### Which of the crystals of two elements has the wanted effective electron mass

We search 12 crystals of two elements for one with an effective electron mass of 0.689 mₑ. A deviation of up to 0.030 mₑ is accepted. Each candidate is calculated in turn with LDA in CP2K. The band gap of every candidate is known from earlier calculations. It is shown below.

| candidate | band gap (eV) |
|---|---|
| PbS (P6_3/mmc) | 1.07 |
| GeO2 (P6_222) | 3.55 |
| MgS (rock salt) | 2.48 |
| K2Se (antifluorite) | 2.16 |
| MgS (P4_2/mnm) | 3.11 |
| As3N5 (Imm2) | 1.28 |
| ZrO2 (P4_2/nmc) | 3.95 |
| Ge3N4 (I-43d) | 2.42 |
| TiO2 (P6_222) | 3.40 |
| MgS2 (Pa-3) | 2.24 |
| Y2O3 (P2_1/m) | 2.62 |
| SnO2 (P6_3mc) | 1.36 |

Earlier results for crystals of two elements show a pattern. Those with a larger band gap mostly have a larger effective electron mass. This guides our choice among them.

1. The first candidate is As3N5. Its effective electron mass comes out at 0.358 mₑ.
2. This is below the target. A larger band gap should help. MgS2 has a band gap of 2.24 eV, and its result is 0.681 mₑ.

The value meets the target of 0.689 mₑ. The search ends with this crystal.